**Searching crystals that contain magnesium for a target maximum zone-centre phonon frequency without LO shift**

One candidate at a time, PET-OMAD-S+D3(BJ) calculations in UPET give the maximum zone-centre phonon frequency without LO shift of 8 crystals that contain magnesium, until one reaches 641.34 cm⁻¹ within 20.00 cm⁻¹. Below, the mean atomic mass is listed for each candidate. These values are already known.

```
candidate          mean atomic mass (u)
MgGeN2 (I-42d)                       31
MgSnN2 (I-42d)                       43
MgZnHgS3 (P3m1)                      64
MgSiN2 (I-42d)                       20
KLaMgWO6 (F-43m)                     48
Mg2SiSnN4 (I-4)                      31
MgZnSe2 (P3m1)                       62
Mg2ZnCdTe4 (P3m1)                    92
```

Previous work on crystals that contain magnesium shows that their mean atomic masses and maximum zone-centre phonon frequencies without LO shift mostly move in opposite directions, which guides the selection. For MgZnSe2, calculated first, the result is 302.55 cm⁻¹. The last value is too low. A lower mean atomic mass points to MgGeN2, at 31 u, which gives 745.19 cm⁻¹. A straight line through the last two results puts the target at a mean atomic mass of about 38 u. Of the remaining candidates, MgSnN2 comes nearest, with 43 u, and it gives 648.51 cm⁻¹. This crystal is therefore the one sought, and the search ends after three runs.